Tuning the density of TaSiGe (I4mm) by varying the strain along [110] under uniaxial stress

Runs with PET-OMat-S in UPET 0.3.1 were used to locate the strain along [110] under uniaxial stress at which the density of TaSiGe (I4mm) equals 10.122 g/cm³ to within 0.020 g/cm³. Only -2, -1, 0, +1 and +2 % are available as settings for the runs.

The first run, at 0 %, gives 9.990 g/cm³. So far the value is too low. The next setting follows from the fact that stretching a crystal usually lowers its density, which points to −1 %. Its result is 10.062 g/cm³.

A straight line through the last two runs reaches the target at about −1.8 %. The nearest available setting is −2 %, which gives 10.134 g/cm³. With this result inside the tolerance, the search is complete after three runs.